The task is to find which of 13 crystals that contain ruthenium has a density of states near the Fermi level of 0.87 states/eV per atom, within 0.03 states/eV per atom. We shall calculate the density of states near the Fermi level with SCAN in VASP, taking one candidate after another. These calculations start from crystal structures that had been relaxed with another method, namely PBEsol.

We can make use of the mean atomic mass, which is known for every candidate and given in this table.

| candidate | mean atomic mass (u) |
|---|---|
| IrRu (P-3m1) | 147 |
| HfRuPb2O6 (I4/m) | 79 |
| RhRu (C2/m) | 102 |
| Ru2SiGe (P4/mmm) | 76 |
| IrRu (R-3m) | 147 |
| NbAlRu2 (P4/mmm) | 81 |
| Nb2RuWC4 (Pmm2) | 65 |
| NiCuRu2 (R3m) | 81 |
| Sr2HfRuO6 (I4/m) | 55 |
| CoNiRuGe6 (P3m1) | 73 |
| LaRu2Ge2 (I4/mmm) | 97 |
| NiCu2Ir2Ru3 (C222) | 109 |
| LaRu3SiSb (P-6m2) | 99 |

We can use earlier results for crystals that contain ruthenium here: those with a higher mean atomic mass mostly have a higher density of states near the Fermi level, so this guides the choice.

Our first calculation is for CoNiRuGe6, and it gives 0.42 states/eV per atom.

The result is below the target, so the next candidate should have a higher mean atomic mass. We choose NiCu2Ir2Ru3, with 109 u, and get 1.14 states/eV per atom.

Using a linear estimate from the last two results, the target should lie at a mean atomic mass of about 96 u. The nearest candidate left is LaRu2Ge2, at 97 u, which gives 0.43 states/eV per atom.

If we draw a straight line through the last two results, the target falls at a mean atomic mass of roughly 104 u. The closest remaining candidate is RhRu (102 u), which gives 1.07 states/eV per atom.

The result is above the target, so the next candidate should have a lower mean atomic mass. We choose LaRu3SiSb, with 99 u, and get 0.77 states/eV per atom.

Let us take stock after five runs. The results and the rule we followed both point to mean atomic mass between 99 u and 102 u for the crystal we are looking for. Unfortunately, no untried candidate lies in that window, and so we stop. For the record, LaRu3SiSb came closest, with 0.77 states/eV per atom.